Using LDA in CP2K, we search for the strain along [111] under uniaxial stress at which BN (zinc blende) has a mean nearest-neighbour distance of 1.511 Å, to within 0.002 Å. Calculations are available only at -3, -1.5, 0, +1.5 and +3 %.

The calculation at -1.5 %, the starting point, gives 1.531 Å. The value so far is too high. Since stretching a crystal usually moves its atoms apart, the next run used -3 %, which gave 1.512 Å. The result meets the target of 1.511 Å within the tolerance, ending the search after two runs.